Share of Bi replaced by Sb required for a given volume per atom of SrHfBi6 (P4/mmm)

The aim is to find the share of Bi replaced by Sb at which SrHfBi6 (P4/mmm) has a volume per atom of 26.19 Å³, within 0.20 Å³. The volume per atom is calculated with PBEsol in VASP 6.6.1. The available settings are restricted to 0, 33.3, 66.7, 83.3 and 100 %.

The search starts at 0 %, which gives 29.23 Å³.
Because the starting setting lies at the edge of the range and its result is too high, the remaining settings all lie on one side. Of these, 33.3 % is run next and yields 28.23 Å³.
Still short of the target, so the setting is pushed further to 66.7 %. Result: 27.17 Å³.
The last two runs define a straight line that meets the target at about 98 %. At 100 %, the nearest setting available, the result is 26.12 Å³.
With this result inside the tolerance of the target, the search is complete.

The table below lists all runs described above in the order in which they were carried out.

| share replaced (%) | volume per atom (Å³) |
|---|---|
| 0 | 29.23 |
| 33.3 | 28.23 |
| 66.7 | 27.17 |
| 100 | 26.12 |